# Finding the pressure that gives SiO2 (rutile) a wanted width of the top valence band

The task: find the pressure at which SiO2 (rutile) has a width of the top valence band of 3.30 eV, to within 0.04 eV. Each run is an r2SCAN calculation in the unnamed code. Keep in mind that runs can be done at -2, -1, 0, 0.9, 2.1, 3, 7, 9, 15, 22.5, 30, 50, 75 and 100 GPa and nowhere in between.

A first run at 0 GPa gives 2.71 eV. That is too low, and one run does not show which way to go, so we try 15 GPa. It gives 2.85 eV. Draw a straight line through the last two results: it hits the target near 63.21 GPa. The nearest setting we can use is 75 GPa, and it gives 3.30 eV. This is within the tolerance, so the search stops here.